# Search for a given elastic constant C12 among crystals that contain copper

The question addressed here is which of 16 crystals that contain copper has an elastic constant C12 of 88.0 GPa, within 4.0 GPa. The elastic constant C12 is calculated for one candidate at a time with PET-MAD-S 1.6 in UPET.

The table below lists the formation energy of every candidate, taken from earlier calculations.

```
candidate	formation energy (eV/atom)
Al4CuPt (R-3m)	-0.5733
Li4CuAsF3 (P6/mmm)	-1.8058
CuAuSn2 (P-3m1)	-0.0695
Cu2PtRh (P4mm)	-0.0321
Al3Cu (Cu3Au type)	-0.0642
CuAgBr2 (R3m)	-0.4518
Rb2CuBiCl6 (P4/mmm)	-1.4392
Al4CuW (I4/mmm)	-0.1130
MgCu4S5 (I-4)	-0.5157
AlCu2Ag (R-3m)	-0.0647
Al3Ga3Cu2 (P-4m2)	0.0191
In2CuPS2 (I-4m2)	-0.5538
NbCu2 (P6_422)	0.2290
CuAgIrRu (P3m1)	0.1669
CuSe (zinc blende)	-0.2017
CsRbInCuCl6 (F-43m)	-1.6256
```

For crystals that contain copper, the formation energy and the elastic constant C12 have been found to rise together in most cases, which informs the selection of the next candidate.

Starting with In2CuPS2, the calculated elastic constant C12 amounts to 34.1 GPa.

The value lies below the target. The next candidate is therefore CuAgIrRu, with a higher formation energy of 0.1669 eV/atom, and its calculation yields 137.1 GPa.

A linear estimate from the last two results puts the target near a formation energy of -0.1767 eV/atom. Of the candidates still available, CuSe, at -0.2017 eV/atom, is closest, and its calculation yields 73.3 GPa.

A linear estimate based on the last two calculations gives a formation energy of approximately -0.1168 eV/atom. The search continues with Al4CuW, whose formation energy of -0.1130 eV/atom is the nearest available, and obtains 90.1 GPa.

The result matches the target of 88.0 GPa, so this crystal is the one sought, found after four runs.